At which thickness of a film with (0001) faces does the electron affinity of AlGaO3 (R-3) come to 3.05 eV, within 0.01 eV? To answer this, PBEsol calculations are run in Quantum ESPRESSO 7.5 at several settings. Only the settings 4.4, 8.8, 13.3 and 17.7 Å can be computed.

A first run is made at 13.3 Å. It gives 2.88 eV.

The value so far is too low, but one run gives no direction. A second run at 8.8 Å gives 2.94 eV.

The change was in the right direction but too small. Moving further, to 4.4 Å, gives 3.06 eV.

That is close enough to the target of 3.05 eV, and the search stops after three runs.